**Selection of crystals that contain magnesium by maximum zone-centre phonon frequency without LO shift**

The aim was to find which of 11 crystals that contain magnesium had a maximum zone-centre phonon frequency without LO shift of 317.40 cm⁻¹, within 20.00 cm⁻¹. The maximum zone-centre phonon frequency without LO shift was calculated for one candidate at a time with PBE in VASP.

Earlier calculations had already given the volume per atom for every candidate, as shown in the following table.

```json
[
  {"candidate": "NaMgBO3 (C2/c)", "volume per atom (Å³)": 10.30},
  {"candidate": "MgHfO3 (C2/m)", "volume per atom (Å³)": 13.08},
  {"candidate": "Sr3MgNb2O9 (P-3m1)", "volume per atom (Å³)": 13.16},
  {"candidate": "Mg2ZnCdS4 (Pm)", "volume per atom (Å³)": 23.05},
  {"candidate": "Mg2ZnAsP (P3m1)", "volume per atom (Å³)": 19.54},
  {"candidate": "MgSiAs2 (I-42d)", "volume per atom (Å³)": 24.08},
  {"candidate": "Mg2InAu (Pmm2)", "volume per atom (Å³)": 21.13},
  {"candidate": "Mg2ZnCdO4 (R3m)", "volume per atom (Å³)": 10.73},
  {"candidate": "CaMgF4 (P4/mmm)", "volume per atom (Å³)": 12.16},
  {"candidate": "MgZnCd2S4 (I-4)", "volume per atom (Å³)": 23.70},
  {"candidate": "MgGeN2 (Pna2_1)", "volume per atom (Å³)": 12.06}
]
```

Among crystals that contain magnesium, a larger volume per atom mostly went with a lower maximum zone-centre phonon frequency without LO shift in earlier results, and the search made use of this.

1. The first calculation, for MgGeN2, gave a maximum zone-centre phonon frequency without LO shift of 745.81 cm⁻¹.
2. This was too high, so a crystal with a larger volume per atom came next: Mg2ZnAsP, with a volume per atom of 19.54 Å³. It gave 327.95 cm⁻¹.

This was the crystal that had been looked for, and the search ended after two runs.